Adjusting biaxial strain in the (010) plane to reach a set volume per atom for TaWN2 (Pmm2)

For TaWN2 (Pmm2), the biaxial strain in the (010) plane giving a volume per atom of 10.816 Å³ within 0.020 Å³ is sought by calculation (PET-OMat-S, UPET 0.3.1). Only the following settings are open for runs: 0, +1, +2 and +3 %.

Run 1, at +2 %, gives 10.971 Å³.

The value is too high. Stretching a crystal usually gives it more volume, so the search moves to 0 %, which gives 10.680 Å³.

The last two runs, joined by a straight line, put the target near +0.9 %. At +1 %, the nearest setting, the result is 10.827 Å³.

That meets the target 10.816 Å³ within tolerance. Search stopped after three runs.